**Finding a wanted band gap among crystals that contain germanium**

I have 11 crystals that contain germanium to choose from and want one with a band gap of 1.97 eV, within 0.10 eV. The band gap is calculated with WC in GPAW, candidate by candidate. All structures come from an earlier relaxation with r2SCAN. I do not need to calculate the mean atomic mass. It is known for all candidates and listed here.

| candidate | mean atomic mass (u) |
|---|---|
| ZrNbGe2O6 (Amm2) | 42.5 |
| Zr2TiGeO8 (Cm) | 35.9 |
| Ti3CoPd2Ge3 (Amm2) | 70.4 |
| NiPtGe2 (Pmn2_1) | 99.8 |
| Ni4SiGe3 (Pm) | 60.1 |
| ZnCdGe2O6 (R3) | 41.9 |
| ZrGe3O8 (C2/m) | 36.4 |
| Si4GeSnO12 (C2) | 27.5 |
| Hf3GeO8 (Pmmm) | 61.3 |
| TiGeO4 (Cmmm) | 30.7 |
| WGeO4 (Pnna) | 53.4 |

Among crystals that contain germanium, a higher mean atomic mass mostly goes with a smaller band gap, as earlier results show. This tells me which candidate to try. My first calculation is for Ti3CoPd2Ge3, and it gives 0.00 eV. To bring the value up, I go to a crystal with a lower mean atomic mass: ZrGe3O8 (36.4 u). It gives 1.92 eV. This candidate is the one I wanted, found after two runs.